### Finding the strain along [1-100] under uniaxial stress that gives WMo3Te2Se6 (P3m1) a chosen minimum direct gap

For WMo3Te2Se6 (P3m1), we search for the strain along [1-100] under uniaxial stress that brings the minimum direct gap to 0.986 eV, accepting any result within 0.008 eV. All runs use rev-vdW-DF2 in Quantum ESPRESSO. Runs are available at -2, -1, 0, +1 and +2 % and at no other settings.

At 0 %, the starting point, the calculation yields 1.022 eV. Since the result is above the target and one run gives no direction, we add a run at -2 %, which yields 1.102 eV. Fitting a straight line through the last two runs, we expect the target near +0.9 %. The closest setting available is +1 %, and there the result is 0.981 eV. The result is close enough to the target of 0.986 eV, and no further runs are needed.